### Target density for GeBiSbTe4 (R3m): scan of strain along [1-100] under uniaxial stress

Sought: the strain along [1-100] under uniaxial stress at which GeBiSbTe4 (R3m) has a density of 7.126 g/cm³, within 0.006 g/cm³. Calculations with LDA in SIESTA. Calculations can be run at -1.2, 0, +1.2 and +2.4 % and at no other settings.

The first run, at 0 %, gives 7.109 g/cm³.

Current value: too low. Because stretching a crystal usually lowers its density, the search moves to −1.2 % and obtains 7.139 g/cm³. Neither −1.2 % nor 0 %, the two settings whose results enclose 7.126 g/cm³, is within tolerance. −1.2 % is closer, giving 7.139 g/cm³. A straight line between them places the target at approximately −0.7 %.